We look for a crystal among 15 films that contain sulfur with an electron affinity of 4.17 eV. A deviation of up to 0.05 eV is accepted. Each candidate is calculated separately with the unnamed plane-wave code at the HSE06 level. Earlier calculations give the band gap of each candidate. The table below lists them.

| candidate | crystal structure | film | band gap (eV) |
|---|---|---|---|
| Mg6Se5S(010) | C2/m | 17.2 Å | 2.1 |
| Sr2ZnCu2S2O2(100) | I4/mmm | 7.9 Å | 1.9 |
| Sc2TeS2(010) | Immm | 12.6 Å | 1.9 |
| Ag3AsS4(100) | Pmn2_1 | 11.6 Å | 2.3 |
| Ag2SO3(001) | P2_1/c | 14.1 Å | 3.7 |
| MgHgS2(010) | Cm | 10.3 Å | 2.6 |
| Cu2SiS3(100) | Cmc2_1 | 16.2 Å | 2.7 |
| Mg2ZnCd2S5(100) | Imm2 | 4.0 Å | 3.6 |
| Cu2GeSe2S(100) | Cmc2_1 | 17.3 Å | 1.4 |
| BeAg2SnS4(100) | I-4 | 8.4 Å | 2.3 |
| SrAlGaS4(100) | P4/nbm | 11.0 Å | 4.0 |
| Mg2CdSeS2(010) | Cmc2_1 | 7.1 Å | 3.5 |
| Mg2InCuS4(100) | I-42m | 8.4 Å | 2.3 |
| AgSbS(100) | Pnma | 12.3 Å | 1.0 |
| ZnCd2Hg2S5(010) | Cm | 8.1 Å | 2.2 |

For films that contain sulfur, earlier results link band gap and electron affinity. As the band gap rises, the electron affinity usually falls. The choice follows that link. For Mg2InCuS4(100), the first candidate, we get 3.46 eV. The value falls short. Cu2GeSe2S(100) has a smaller band gap, namely 1.4 eV. We calculate it and get 4.11 eV. A straight line through the last two points hits the target near a band gap of 1.3 eV. The best remaining match is AgSbS(100), at 1.0 eV. Its result is 4.19 eV. This crystal meets the target of 4.17 eV within the tolerance. We stop here, after three runs.